This search goes through 12 crystals of space group P3m1 that contain carbon for an elastic constant C11 of 155.14 GPa, within 10.00 GPa. PET-OMat-S calculations in UPET 0.3.1 treat one candidate at a time. Each candidate's formation energy is already known from earlier calculations, as listed below.

```
candidate    formation energy (eV/atom)
Nb3WMo2C3                       -0.3149
Ti2Mo2CN3                       -0.7950
WMoSiC                          -0.0905
ZrHf2C2N                        -1.3156
NbMo2CN2                        -0.5329
TiSi4C5                         -0.1782
ZrSi5C6                         -0.1261
ZrHf2TiC2N2                     -1.2187
VGaSnC                           0.4384
ZrNbCN                          -1.0528
TiMoC                           -0.5132
VSnBC                            0.2454
```

In earlier results for crystals of space group P3m1 that contain carbon, formation energy and elastic constant C11 mostly move in opposite directions. A candidate with a higher formation energy is therefore expected to have a lower elastic constant C11.

1. The first candidate is Ti2Mo2CN3, with an elastic constant C11 of 473.68 GPa.
2. Above the target. VGaSnC has a higher formation energy, 0.4384 eV/atom, and gives 127.40 GPa.
3. A straight line through the last two results puts the target at a formation energy of about 0.3396 eV/atom. VSnBC comes nearest among those left, at 0.2454 eV/atom, and gives 303.65 GPa.

The search ends here without a match. Going by the results so far and the search rule, the wanted crystal should have a formation energy between 0.2454 eV/atom and 0.4384 eV/atom. None of the untried candidates falls in that range. The closest result was that of VGaSnC, at 127.40 GPa.